Among 14 crystals that contain barium, we look for a band gap of 2.395 eV. Anything within 0.200 eV will do. The band gap comes from LAK calculations in VASP, done for one candidate after another. Keep in mind where the structures come from. They were relaxed earlier with PBEsol. The table below lists the mean atomic mass of each candidate. These values are already known.

```
candidate,mean atomic mass (u)
BaSrTi2O6 (Cm),42
BaCaIN (Pmm2),80
Ba2NiMoO6 (Fm-3m),53
BaHfAl2O6 (Imm2),47
BaFe2Se4 (P6_322),81
BaAl2In2 (Imm2),84
Ba2Ag2TeC (P-6m2),105
Ba3SrBiSb (Imm2),138
BaIn2AgPd (I4mm),116
Ba2Ag2SeC (P-6m2),97
Ba3ZrTi2O9 (P4/mmm),50
BaSr2Ti3O9 (P4/mmm),40
BaIn2CoAg (I4mm),107
BaSrHf2O6 (P4/mmm),68
```

Here a rule from crystals that contain barium helps. As the mean atomic mass goes up, the band gap mostly goes down in these crystals. We choose accordingly.

We begin with BaAl2In2. Its calculated band gap is 0.000 eV. With the result below the target, the search moved to BaSr2Ti3O9, whose mean atomic mass is lower at 40 u, and obtained 2.448 eV. This crystal meets the target, 2.395 eV, and we stop after two runs.